At which biaxial strain in the (100) plane does the volume per atom of Si3Ge3N8 (Imm2) reach 9.68 Å³, within 0.02 Å³? Calculations with PBE in VASP 6.6.1 answer this. The data set covers 0, +0.75, +1.5 and +2.25 % and no other settings.

At 0 %, the first run gives 9.31 Å³. Because stretching a crystal usually gives it more volume, a value that is too low calls for a move to +1.5 %. The run with +1.5 % gives 9.55 Å³.

A linear estimate places the target at about +2.31 %. So the next run is at +2.25 %, which gives 9.67 Å³. The target is met within the tolerance. The search ends after three runs.